We look among 10 crystals of space group Amm2 that contain germanium for one with a maximum zone-centre phonon frequency without LO shift of 340.84 cm⁻¹, within 20.00 cm⁻¹. The candidates are calculated one after the other with SevenNet-0, using SevenNet 0.13.0.

For each candidate, the volume per atom is already known from previous calculations. These values are collected below.

```
candidate    volume per atom (Å³)
La2SiGe                      26.4
Li8TiGeO8                    10.1
GeSiO3                       12.4
NbGeO3                       14.0
Ge15C                        21.8
Si5Ge3                       21.5
Li8GePbO8                    10.7
Ge4Sn3Pb                     31.0
Ta2Si3Ge                     15.5
Hf3CoPd2Ge3                  16.5
```

The choice is guided by earlier results for crystals of space group Amm2 that contain germanium, in which those with a larger volume per atom mostly have a lower maximum zone-centre phonon frequency without LO shift. For the first candidate, NbGeO3, the maximum zone-centre phonon frequency without LO shift comes out at 415.70 cm⁻¹. That is too high, so the next candidate is a crystal with a larger volume per atom: Hf3CoPd2Ge3, whose volume per atom is 16.5 Å³. It gives 222.87 cm⁻¹. The last two results, taken on a straight line, point to a volume per atom of about 15.0 Å³. We therefore take Ta2Si3Ge, whose volume per atom of 15.5 Å³ is nearest, and obtain 251.45 cm⁻¹. The search ends here without a match. Judging by the results so far and the rule that guided the search, the crystal sought should have a volume per atom between 14.0 Å³ and 15.5 Å³, yet none of the candidates still untried falls in that range. The closest result was that of NbGeO3, at 415.70 cm⁻¹.